**Screening crystals that contain lead for a target elastic constant C13**

Search among 8 crystals that contain lead for an elastic constant C13 of 37.2 GPa, within 1.0 GPa. Method: PET-MAD-S 1.6 in UPET, one candidate per run. Previously calculated volumes per atom of the candidates are as follows.

| candidate | structure | volume per atom (Å³) |
|---|---|---|
| LaIrPb3 | I4mm | 27.90 |
| Pb4TeSe3 | R3m | 31.83 |
| Si5Pb3 | P3m1 | 26.77 |
| SnPbSeS | P3m1 | 28.51 |
| Rb2SnPbI6 | P4/mmm | 49.19 |
| Si4PbC5 | R3m | 11.85 |
| Si3Ge4Pb | P3m1 | 23.86 |
| Al2Pb | CdI2 type | 21.89 |

For crystals that contain lead, earlier results indicate that elastic constants C13 mostly fall as volumes per atom rise. Candidates are chosen accordingly. The search begins with Si5Pb3, which gives 20.6 GPa. That is too low. Next comes a crystal with a smaller volume per atom: Al2Pb, at 21.89 Å³. It gives 42.7 GPa. From a straight line through the last two points, the target corresponds to a volume per atom of about 23.10 Å³. Si3Ge4Pb, at 23.86 Å³, comes nearest among those left and yields 35.0 GPa. No remaining candidate has a volume per atom between 21.89 Å³ and 23.86 Å³, the range implied by the results so far and by the search rule. The search therefore ends without a match. Closest value: 35.0 GPa, for Si3Ge4Pb.